# Which pressure brings the mean nearest-neighbour distance of HfTiO4 (R-3m) to its target value

Using MACE-MPA-0 in MACE, we searched for the pressure that brings the mean nearest-neighbour distance of HfTiO4 (R-3m) to 2.080 Å, with a tolerance of 0.003 Å. Our runs are restricted to 0, 5, 10, 15 and 20 GPa, which means any answer must come from among these points.

We began at 0 GPa and obtained 2.107 Å. The value obtained so far was too high, and since pressure usually brings the atoms closer together, the search moved to 5 GPa, which gave 2.092 Å. From a linear estimate based on the last two runs we expected the target at about 9.0 GPa, so we ran at 10 GPa, the closest setting available, and obtained 2.078 Å. The result matches the target of 2.080 Å within the tolerance, and with three runs made the search was finished.

The table below lists all runs described so far, in the order in which they were made.

\begin{tabular}{lr}
\hline
pressure (GPa) & mean nearest-neighbour distance (Å) \\
\hline
0 & 2.107 \\
5 & 2.092 \\
10 & 2.078 \\
\hline
\end{tabular}